Tuning the density of Pt3IrSi4 (Pm) by biaxial strain in the (001) plane

Problem: for Pt3IrSi4 (Pm), which biaxial strain in the (001) plane brings the density to 12.68 g/cm³ within 0.04 g/cm³? Each trial is a PBE calculation in CP2K 2026.2. The available settings are limited to -3, -1.5, 0, +1.5 and +3 %.

We begin at 0 % and obtain 12.25 g/cm³. Because stretching a crystal usually lowers its density, a result that is too low calls for -1.5 % next. It gives 12.45 g/cm³.

A straight line through the last two runs reaches the target at about -3.2 %. The nearest available setting is -3 %, which gives 12.66 g/cm³. Within tolerance at -3 %, with 12.66 g/cm³. Total: three runs.